The band gap of crystals of space group P-3m1 and the search for a target value

Using PBEsol in GPAW, we calculate the band gap of 11 crystals of space group P-3m1 one by one until a value of 2.950 eV, within 0.200 eV, is found.

The following table gives the formation energy for each candidate. All values come from earlier calculations.

```
candidate	formation energy (eV/atom)
Rb4HfPtBr12	-1.45
Cs2ZrF6	-3.44
NiCu	0.03
Cs2NbF6	-2.99
BaNa2S2	-1.50
Sr3SeO2	-2.42
BaCa2Sb2	-1.05
Zn2PbS3	-0.52
GaIn2Sb3	0.01
Lu2O3	-3.53
MgHfHg2Se4	-0.60
```

The search is guided by a trend seen in earlier results for crystals of space group P-3m1, namely that those with a higher formation energy mostly have a smaller band gap.

Our first calculation is for Cs2ZrF6, and the result is 7.107 eV. Since the value is too high, we choose MgHfHg2Se4, which has a higher formation energy of -0.60 eV/atom. The calculation yields 0.000 eV. The linear estimate from the last two results is a formation energy of about -1.78 eV/atom. Among the remaining crystals, BaNa2S2, with -1.50 eV/atom, is nearest, and its value is 2.909 eV. With this value inside the tolerance, the search is complete after three runs, and this crystal is the one sought.